The minimum direct gap across crystals that contain arsenic: finding a match

We search 8 crystals that contain arsenic for a minimum direct gap of 2.4 eV, allowing a deviation of 0.1 eV. The calculations, one candidate at a time, use SCAN0 in VASP. All calculations start from structures that were relaxed with r2SCAN in a previous step.

Below you find the mean atomic mass of each candidate, taken as known before the search starts.

```
candidate              mean atomic mass (u)
Al2InAs3 (P3m1)                        65.6
LiMgAs (half-Heusler)                  35.4
Al2GaAs3 (P3m1)                        58.1
AlInAs2 (P3m1)                         72.9
GaAlAs2 (P3m1)                         61.6
AlGaIn2As4 (P-4m2)                     78.3
Al2BAs3 (P3m1)                         48.3
GaAl3As4 (R3m)                         56.3
```

The choice of candidates is guided by earlier results for crystals that contain arsenic, in which a higher mean atomic mass mostly comes with a smaller minimum direct gap.

As a first candidate we take Al2GaAs3, which gives 2.7 eV. Too high. A crystal with a higher mean atomic mass should bring us closer, so we try GaAlAs2 with 61.6 u, which gives 2.4 eV. With this result the search is over, because this crystal is the one being sought.